The aim here is to find the biaxial strain in the (001) plane for which AgW4 (Fmmm) has a volume per atom of 16.266 Å³, to within 0.040 Å³. Calculations were carried out with SIESTA at the PBE level. Runs are available at -1.2, 0, +1.2 and +2.4 % and at no other settings.

The first run, at +1.2 %, gives 16.727 Å³. The current value is too high. As stretching a crystal usually gives it more volume, the appropriate next setting is -1.2 %, and this yields 16.248 Å³. As this falls within the tolerance, the search stops, having taken two runs in total.